### Biaxial strain in the (0001) plane and the minimum optical phonon frequency of TiS2 (P-3m1)

PBE+D3(BJ) calculations in VASP 6.6.1 locate the biaxial strain in the (0001) plane that gives TiS2 (P-3m1) a minimum optical phonon frequency of 155.91 cm⁻¹, within 1.00 cm⁻¹. The available runs cover 0, +1, +2 and +3 % and no settings in between.

The search begins at 0 %, which gives 165.21 cm⁻¹. The search opens at the extreme end of the range, and the result there is too high. That leaves settings on one side only. We run +1 % next and obtain 155.30 cm⁻¹. This is close enough to 155.91 cm⁻¹ to meet the tolerance, so no further runs follow. Exactly 155.91 cm⁻¹ falls at approximately +0.94 % when we interpolate between runs.